We have been working through 13 crystals that contain sulfur to find one with a density of 6.45 g/cm³, within 0.20 g/cm³, by calculating the density of each candidate in turn with PET-OMAD-S+D3(BJ) in UPET 0.3.1.

Below, each candidate appears with its mean atomic mass, which was available from the outset.

| candidate | mean atomic mass (u) |
|---|---|
| NaHS (P2_1/m) | 18.7 |
| W2Se3S (P3m1) | 106.1 |
| WMoTe2S2 (P-6m2) | 99.9 |
| CsLuS2 (P6_3/mmc) | 93.0 |
| Cd5TeS4 (R3m) | 81.8 |
| Cd3Se2S (Imm2) | 87.9 |
| ZnCd3TeSe2S (Pm) | 90.0 |
| MgZnCd2S4 (Cm) | 55.3 |
| Mg3Zn4CdS8 (Pm) | 44.0 |
| MoSeS (R3m) | 69.0 |
| SiSeS (P3m1) | 46.4 |
| CaAl2S4 (spinel) | 31.8 |
| MoSeS (C2/m) | 69.0 |

Earlier results for crystals that contain sulfur show that those with a higher mean atomic mass mostly also have a higher density, and this was used to guide the choice of candidates. The search opened with NaHS, which gave 2.01 g/cm³. Since the value lay below the target, the next candidate was MoSeS (R3m), which has a higher mean atomic mass of 69.0 u, and its calculation returned 6.63 g/cm³. That matches the target of 6.45 g/cm³, and the search was complete.